### Biaxial strain in the (010) plane and the in-plane stress of ScNbO4 (Cmmm)

For ScNbO4 (Cmmm), which biaxial strain in the (010) plane gives an in-plane stress of -7.51 GPa, within 1.00 GPa? Each run is a PBE calculation in GPAW. The calculations can be done at -2.4, -1.2, +1.2 and +2.4 % and at no other setting.

The search begins at +1.2 %, with a result of 6.21 GPa. Because more stretching needs more tensile stress and the current value is too high, the next setting to try is -2.4 %. This yields -14.95 GPa. By a linear estimate the target lies near -1.1 %. The nearest setting available is -1.2 %. Result: -7.03 GPa. That meets the tolerance, and the search stops after three runs.